We seek a crystal among 9 crystals of space group P3m1 with a density of 5.1 g/cm³, within 0.2 g/cm³. The density is computed for one candidate at a time. The calculations use PET-MAD-S 1.6 in UPET 0.3.1.

The following table shows the mean atomic mass for each candidate. These values are known in advance.

```
candidate	mean atomic mass (u)
AlGa2SbN2	52.70
CaPb2SbP	121.44
InCuPd2	97.80
HfTa2CN2	96.74
AlB3AsN3	22.04
YAlGa4N6	39.90
La2Au2GePb	158.60
CuPdSnSb	102.61
Ti2AlAg	57.65
```

For crystals of space group P3m1, mean atomic masses and densities mostly rise together in earlier results. So a higher mean atomic mass points to a higher density. The choice follows this rule.

We start with Ti2AlAg. The result is 5.7 g/cm³.

The value is too high. We choose AlGa2SbN2, whose mean atomic mass is lower, at 52.70 u. It returns 5.5 g/cm³.

Too high. The next candidate needs a lower mean atomic mass. We take YAlGa4N6, at 39.90 u. The result is 5.4 g/cm³.

The result lies above the target. So we move to a lower mean atomic mass. AlB3AsN3, with 22.04 u, gives 4.2 g/cm³.

Result: no crystal found. According to the rule that guided the search, the mean atomic mass should fall between 22.04 u and 39.90 u. The untried candidates all lie outside this range. The nearest value came from YAlGa4N6, with 5.4 g/cm³. In total, four runs were made.